We searched for the biaxial strain in the (001) plane that brought the volume per atom of Hf2TaNbC4 (C2/m) to 12.1 Å³, within 0.1 Å³, using PBEsol calculations in VASP 6.6.1. The available settings were -3, -1.5, 0, +1.5 and +3 %, and no runs were made at other values.

The first run, at 0 %, gave 11.5 Å³.

The value at that point was too low. Since stretching a crystal usually gives it more volume, the next run used +1.5 %, which gave 11.8 Å³.

From the last two runs, a linear estimate placed the target near +3.0 %. We used the closest available setting, +3 %, and obtained 12.1 Å³.

The value fell within the tolerance around the target of 12.1 Å³, which ended the search.

The following table records every run, in the sequence in which it was done.

```
strain (%)  volume per atom (Å³)
0                           11.5
1.5                         11.8
3                           12.1
```